The density of BaSe (rock salt) is calculated at several values of pressure with r2SCAN in VASP, until it reaches 4.961 g/cm³ to within 0.009 g/cm³. The settings open to calculation are limited to 0, 0.5, 1 and 1.5 GPa.

The first run, at 0 GPa, gives 4.836 g/cm³.

At this stage the result is too low. It is known that pressure raises the density, so the search moved to 1 GPa, which gave 4.957 g/cm³. This meets the target within the tolerance, so the search is complete after two runs.